The question is which of these 11 crystals that contain nickel has a minimum optical phonon frequency of 128 cm⁻¹, within 3 cm⁻¹. The minimum optical phonon frequency is calculated with PBE in VASP 6.6.1, one candidate at a time. Earlier calculations give the volume per atom for every candidate, listed below.

```
candidate          volume per atom (Å³)
TiAl2Ni (P3m1)                     14.7
CoNiAs2 (P-3m1)                    14.1
AlNiAgRu (F-43m)                   14.1
NiRu (P4/mmm)                      12.4
MgZn2Ni (P4/mmm)                   14.6
Ni2Rh (CdI2 type)                  12.2
FeCoNiPt (Pmmm)                    12.5
Ni3Os (I4/mmm)                     11.7
NiCu2Sn (F-43m)                    14.0
In2Ni (I4/mcm)                     19.1
NiRu2 (CdI2 type)                  13.0
```

For crystals that contain nickel, earlier results link a larger volume per atom to a lower minimum optical phonon frequency in most cases. This is used to pick the next candidate.

First up is CoNiAs2. Its minimum optical phonon frequency comes out at 117 cm⁻¹. That is too low, so the next pick has a smaller volume per atom: NiRu2, with 13.0 Å³. It gives 102 cm⁻¹. This run on NiRu2 did not follow the expected trend, so the volume per atom is not the only thing that counts. The search continues. To bring the value up, the next candidate has a smaller volume per atom: Ni3Os (11.7 Å³). The result is 168 cm⁻¹. Drawing a straight line through the last two results gives a volume per atom of roughly 12.5 Å³. The closest remaining match is FeCoNiPt at 12.5 Å³, with a result of 128 cm⁻¹. This is close enough to 128 cm⁻¹, and the search ends here after four runs.